Among 9 crystals of three elements, the workflow seeks one with a minimum direct gap within 0.090 eV of 2.407 eV, calculating the minimum direct gap with LDA in CP2K for one candidate at a time. The volume per atom of every candidate is known from earlier calculations and is listed below.

| candidate | structure | volume per atom (Å³) |
|---|---|---|
| YGaN2 | I4_1/amd | 11.99 |
| SnPb3Te4 | P4/mmm | 31.72 |
| B8PN7 | Fmm2 | 9.56 |
| CdGe2I6 | P-3m1 | 33.90 |
| Mg3ZnO4 | P4/mmm | 9.31 |
| Ga2BP3 | P3m1 | 16.85 |
| In2HgTe4 | I-4 | 33.77 |
| Ga2NCl | Pmn2_1 | 16.79 |
| Cd2SnO4 | Imma | 13.68 |

Earlier results for crystals of three elements indicate that those with a larger volume per atom mostly have a smaller minimum direct gap, and the search uses this.

1. The search starts with YGaN2, whose minimum direct gap comes out as 1.556 eV.
2. Since the value is too low, the next candidate is Mg3ZnO4, whose volume per atom is smaller (9.31 Å³). Result: 3.614 eV.
3. From a straight line through the last two runs, the target lies near a volume per atom of 10.88 Å³. B8PN7 (9.56 Å³) is nearest among the rest and gives 2.177 eV.

After three runs, the search stops with no crystal found. The results and the guiding rule place the required volume per atom between 9.31 Å³ and 9.56 Å³. None of the remaining candidates lies there, and the nearest value obtained is 2.177 eV, for B8PN7.